This section determines, by PET-OMAD-S calculations in UPET 0.3.1, the biaxial strain in the (0001) plane for which the mean nearest-neighbour distance of BN (wurtzite) is 1.565 Å, within 0.002 Å. Runs are restricted to the settings -0.75, 0, +0.75 and +1.5 %.

The search begins at +0.75 %, where the result is 1.569 Å. At this stage the result was too high. It is known that stretching a crystal usually moves its atoms apart. Accordingly, the search moved to 0 %, where the calculated value was 1.559 Å. For +0.75 % the result was 1.569 Å, the closest obtained to the target of 1.565 Å. It nevertheless lies outside the tolerance, as does the result for the other neighbouring setting, and no setting between 0 % and +0.75 % is available. Linear interpolation between them gives about +0.45 %.